Tuning the volume per atom of SnS (Cmcm) by biaxial strain in the (001) plane

At which biaxial strain in the (001) plane does SnS (Cmcm) reach a volume per atom of 24.0 Å³, within 0.1 Å³? We determine this by PBEsol calculations with SIESTA. For this question, only the settings 0, +1, +2 and +3 % are open to us in the runs.

At +1 %, the first calculation gives 23.7 Å³. Known from physics: stretching a crystal usually gives it more volume. With the current value too low, the search moves to +2 % and obtains 24.0 Å³. With this, the target of 24.0 Å³ is met within the tolerance, and the search stops.